## Finding a crystal with a set band gap among crystals that contain arsenic

Among 11 crystals that contain arsenic, one with a band gap of 1.699 eV is sought. The tolerance is 0.070 eV. Candidates are calculated one after another with MS2 in GPAW 26.7.0. Before these calculations, all structures were relaxed with PBEsol.

The following table gives the mean atomic mass of each candidate, known beforehand.

```
candidate,mean atomic mass (u)
Ga3AsP2 (Cm),58
GaIn2SbAs2 (P3m1),95
Ga5As3N2 (C2),60
TaAs (WC type),128
Al2GaIn2As2P3 (Pm),60
Ga4SbAs2P (Cm),73
AlGaSbAs (P3m1),73
Li4Mg4AsP3 (P-43m),24
Al3GaAs2P2 (Pm),45
SrAs2O6 (P-31m),37
Li4Fe4As3P (Amm2),42
```

The choice of candidates is guided by earlier results. For crystals that contain arsenic, those with a higher mean atomic mass mostly have a smaller band gap.

Al2GaIn2As2P3 is calculated first. It gives 1.098 eV. This is below the target. The next crystal is Al3GaAs2P2, whose mean atomic mass of 45 u is lower. It gives 1.746 eV. The tolerance is met. The search ends after two runs.